**Finding the pressure that gives CaS (rock salt) the band gap we want**

Suppose we want the band gap of CaS (rock salt) to be 3.42 eV, give or take 0.01 eV. What pressure is needed? Calculations with HSE06@PBE, using GPAW 26.7.0, will tell us. A separate method, PBEsol, was used to relax the crystal structures before these calculations were run. Runs are possible at 0, 1, 2 and 4 GPa, and at no other settings in between or beyond these.

At 0 GPa, the first run comes out at 3.50 eV.

Our first run sat at one end of the range of settings, and the value it gave was too high. The only way forward is towards the other end, so we try 2 GPa next and obtain 3.42 eV.

This is within the tolerance, so the search ends here.